Sought: a crystal, out of 14 crystals that contain gallium, whose mean nearest-neighbour distance is within 0.0300 Å of 2.0532 Å. Method: PBEsol. Program: VASP. One candidate per run. The mean atomic mass of each candidate is already known:

\begin{tabular}{lr}
\hline
candidate & mean atomic mass (u) \\
\hline
Ti2GaTlS6 (Pmm2) & 56.22 \\
Ga2BSb3 (P3m1) & 85.92 \\
AlGaIn4As6 (P3m1) & 83.79 \\
Al3Ga3Sb2As4 (P3m1) & 69.44 \\
GaIn4Sb3As2 (Cm) & 104.41 \\
Al4GaN5 (R-3m) & 24.77 \\
AlGa2InSb3As (Cm) & 90.18 \\
MgGa2O4 (Imma) & 32.54 \\
Ga2Tl2TeSe2S (Fmm2) & 108.23 \\
Al2GaB3N6 (Cm) & 20.01 \\
Ga2SbP (Pmm2) & 73.05 \\
LaGaBi2Br3 (P4/mmm) & 123.76 \\
Ga5InAs2N4 (Cm) & 55.78 \\
Ga5As2P2N (R3m) & 57.44 \\
\hline
\end{tabular}

Earlier results for crystals that contain gallium show that those with a higher mean atomic mass mostly have a larger mean nearest-neighbour distance. This guides the choice of candidates.

1. First, Ga5As2P2N is calculated, giving 2.2567 Å.
2. The result is too high. MgGa2O4, with a lower mean atomic mass of 32.54 u, follows and gives 1.9123 Å.
3. This is too low, so a crystal with a higher mean atomic mass is next: Ga5InAs2N4, with a mean atomic mass of 55.78 u. It gives 2.0545 Å.

The search is complete after three runs: Ga5InAs2N4 gives 2.0545 Å.